The question is which biaxial strain in the (0001) plane brings the volume per atom of ZnPbSe2 (R-3m) to 22.3 Å³, within 0.1 Å³. Calculations with PBEsol in the unnamed plane-wave code answer it. The set of possible settings is limited to -3.6, -2.4, -1.2 and 0 %.

The search starts at -1.2 %. The result is 22.7 Å³.

The value so far is too high. It is known that stretching a crystal usually gives it more volume. This points to -3.6 %. The run there gave 22.1 Å³.

A straight line through the last two results points to roughly -2.8 %. The next run uses -2.4 %, the nearest setting. It yields 22.4 Å³.

The value falls inside the tolerance. The search took three runs in all.